The task is to pick, from 9 crystals with the Heusler structure, a crystal with a shear modulus of 31.6 GPa within 4.0 GPa. We calculate the shear modulus with r2SCAN in VASP 6.6.1, one candidate at a time. The table below lists the volume per atom of each candidate, taken from earlier calculations.

| candidate | volume per atom (Å³) |
|---|---|
| MnCo2Si | 10.891 |
| MnRu2Sn | 14.920 |
| ZrCo2Sn | 15.350 |
| VAlFe2 | 11.319 |
| MgNi2Sn | 14.252 |
| MgCdAg2 | 18.317 |
| MnNi2Sb | 13.709 |
| MnPd2Sn | 16.352 |
| FeNi2Sb | 13.333 |

Since earlier results for crystals with the Heusler structure show that a larger volume per atom mostly goes with a lower shear modulus, this trend serves as a guide in the search.

The first candidate is FeNi2Sb, and its shear modulus comes out as 39.9 GPa.

Being above the target, this points to a larger volume per atom, so we try MnNi2Sb at 13.709 Å³. It yields 30.4 GPa.

This settles the question: MnNi2Sb gives 30.4 GPa, close enough to 31.6 GPa, after two runs.